The target is a lattice parameter a of 4.9916 Å for Si2GeSnO8 (P3), with a tolerance of 0.0200 Å. Runs with r2SCAN in VASP 6.6.1 are made at different values of the pressure until it is met. The accessible settings are limited to 0, 2, 4, 6 and 8 GPa.

Starting at 0 GPa, the calculation returns 5.2284 Å.

The value so far is too high. It is known that pressure usually shortens the lattice parameters. The next run therefore uses 2 GPa, which gives 5.1015 Å.

A straight line through the last two runs reaches the target at about 3.7 GPa. The nearest available setting is 4 GPa, which gives 5.0046 Å.

The target is reached at 4 GPa, where the value is 5.0046 Å. Altogether three runs were made.

Table 1 gathers the runs described in this section. Each row corresponds to one run, in the order performed.

```
pressure (GPa)   a (Å)
0               5.2284
2               5.1015
4               5.0046
```